We looked among 10 crystals that contain carbon for one whose Young's modulus came to 236.2 GPa, within 10.0 GPa, calculating one candidate after another with PET-OMAD-S in UPET. For each candidate, the formation energy was known from previous calculations. These values are collected in the following table.

| candidate | structure | formation energy (eV/atom) |
|---|---|---|
| TiTa2MoC2 | P3m1 | -0.5791 |
| HfTi2C3 | I4/mmm | -0.9043 |
| Hf3C2N | Immm | -1.3997 |
| HfNbWC3 | P3m1 | -0.5375 |
| TaNb2WC2 | P3m1 | -0.4627 |
| Nb3VSiC3 | P3m1 | -0.6066 |
| SiSn2C5 | R3m | 1.0387 |
| CdSe2C2 | Pc | 0.8449 |
| HfSiC2 | R3m | 0.0018 |
| Si2CN4 | P2_1/m | -0.5787 |

This rule held for crystals that contain carbon in earlier results: those with a higher formation energy mostly had a lower Young's modulus. It shaped the order of the search.

The first candidate was SiSn2C5, with a Young's modulus of 122.2 GPa. With the result too low, the next pick was CdSe2C2, whose formation energy was lower at 0.8449 eV/atom. It gave 75.5 GPa. The result for CdSe2C2 moved away from the target, against the rule of thumb, so the formation energy was not all that counted. The search went on. With the result too low, the next pick was HfSiC2, whose formation energy was lower at 0.0018 eV/atom. It gave 147.5 GPa. A straight line through the last two results put the target at a formation energy of about -1.0369 eV/atom. Of the remaining candidates, HfTi2C3 came nearest, with -0.9043 eV/atom, and it gave 399.9 GPa. Fitting a straight line to the two latest results gave a formation energy of about -0.3166 eV/atom. The nearest remaining candidate, TaNb2WC2 with -0.4627 eV/atom, yielded 227.8 GPa. This was the crystal in question, since its value lay within the tolerance of the target.